Which of 12 crystals of space group P31m has a bulk modulus of 152.24 GPa, within 5.00 GPa? The bulk modulus is calculated with PET-OMat-S in UPET 0.3.1, one candidate at a time.

Earlier calculations give the mean nearest-neighbour distance of each candidate:

| candidate | mean nearest-neighbour distance (Å) |
|---|---|
| Si5Sn | 2.399 |
| AlIn3B2Sb3P3 | 2.279 |
| Ga6Sb3As2P | 2.505 |
| Ga6As3P2N | 2.245 |
| SiGe6Sn5 | 2.576 |
| ScAl2Ga3N6 | 1.942 |
| Mg6Te5Se | 2.729 |
| Ni2Cu3PtIr3 | 2.594 |
| In6AsN5 | 2.225 |
| ScAl3In2N6 | 1.963 |
| Zn3SiGe2C3S3 | 2.071 |
| Cd6TeSe2S3 | 2.618 |

The choice draws on earlier results for crystals of space group P31m: there, a larger mean nearest-neighbour distance usually comes with a lower bulk modulus. The first run, on In6AsN5, yields 101.15 GPa. A smaller mean nearest-neighbour distance should raise the result, so ScAl3In2N6 (1.963 Å) follows and gives 149.77 GPa. This crystal fits the target, and no further candidates are needed.